This section determines the strain along [111] under uniaxial stress at which GaN (zinc blende) attains a band gap of 2.49 eV, with a tolerance of 0.01 eV. All runs use HSE06@PBE in GPAW 26.7.0. The structures used here come from an earlier relaxation with PBE. The settings open to calculation are -1.5, 0, +1.5 and +3 %.

A first calculation at −1.5 % gives 2.75 eV.

The opening run sat at one end of the range of settings. Its value is too high. This leaves only the settings on one side. The search continues with +1.5 %, which yields 2.63 eV.

The target is still ahead. The next setting, +3 %, gives 2.49 eV.

With this result the target is met within the tolerance. In total the search took three runs.